This section finds the uniaxial strain along z at which the width of the top valence band of SiO2 (rutile) comes to 2.72 eV, within 0.01 eV, using calculations with PBEsol in the unnamed code. Calculations are available only at -3, -2.4, -1.8, -1.2, -0.6 and 0 %.

The search begins at 0 %, which gives 2.67 eV.

At the first setting, which lies at the edge of the range, the value was too low. The search continues on the only side left, with -1.2 %, and the result is 2.72 eV. Since the value is now within the tolerance, no further runs are needed. The search took two runs in all.